### Identifying crystals of space group Cm that contain oxygen with a target transverse speed of sound

Which of 9 crystals of space group Cm that contain oxygen has a transverse speed of sound of 2.63 km/s, within 0.03 km/s? To answer this, the transverse speed of sound is calculated candidate by candidate at the MACE-MPA-0 level using MACE.

For each candidate, the mean nearest-neighbour distance is already available from earlier calculations and is reported below.

<table>
<tr><th>candidate</th><th>mean nearest-neighbour distance (Å)</th></tr>
<tr><td>Al2SiGeO7</td><td>1.715</td></tr>
<tr><td>LaLuTaAsO8</td><td>1.959</td></tr>
<tr><td>Y2ScAlO6</td><td>1.985</td></tr>
<tr><td>La4S5O</td><td>2.682</td></tr>
<tr><td>NbGa2SbO8</td><td>1.922</td></tr>
<tr><td>Sc2SiSnO7</td><td>1.835</td></tr>
<tr><td>Ge4SN4O</td><td>1.864</td></tr>
<tr><td>MgZn6CdO8</td><td>2.009</td></tr>
<tr><td>YAl2GaO6</td><td>1.879</td></tr>
</table>

The choice of candidates is guided by the observation, from earlier results for crystals of space group Cm that contain oxygen, that a larger mean nearest-neighbour distance tends to coincide with a lower transverse speed of sound. Ge4SN4O is calculated first and gives 3.20 km/s. The result is above the target, so MgZn6CdO8, with a larger mean nearest-neighbour distance of 2.009 Å, is calculated next and gives 2.56 km/s. A linear estimate based on the two latest results gives a mean nearest-neighbour distance of about 1.993 Å. The closest remaining crystal, Y2ScAlO6 (1.985 Å), yields 3.15 km/s. On the basis of the results obtained and the rule guiding the search, the sought crystal is expected to have a mean nearest-neighbour distance between 1.985 Å and 2.009 Å. None of the remaining untested candidates falls within this interval, and the search therefore ends without a match after three runs. The closest result was obtained for MgZn6CdO8, at 2.56 km/s.